Setting the ionisation energy of MoTe2 (P6_3/mmc) through the number of layers

Goal: the number of layers at which MoTe2 (P6_3/mmc) has an ionisation energy of 4.964 eV, within 0.005 eV. Calculations with r2SCAN in GPAW 26.7.0. Relaxation of the structures was done earlier, with rev-vdW-DF2. Choice of setting is restricted to 1, 2, 3 and 4 layers.

Run 1, at 4 layers, gives 4.894 eV.

Too low at the first run, which used the outermost setting. The next run therefore uses 3 layers and gives 4.926 eV.

Still short of the target. Continuing to 2 layers gives 4.966 eV.

That meets the target of 4.964 eV within tolerance after three runs. Search complete.